The pressure is varied until the calculated density of Ba2N (R-3m) comes within 0.020 g/cm³ of 4.614 g/cm³. All runs use r2SCAN in the unnamed code. Results may be obtained at 0, 0.5, 1 and 2 GPa, but not at intermediate or other settings.

A first calculation at 0 GPa gives a value of 4.492 g/cm³. At this stage the result was too low. It is known that pressure raises the density. Accordingly, the search moved to 1 GPa, where the calculated value was 4.703 g/cm³. A straight line through the last two runs reaches the target at about 0.58 GPa. The nearest available setting, 0.5 GPa, gives 4.601 g/cm³. This satisfies the tolerance. In total the search comprised three runs.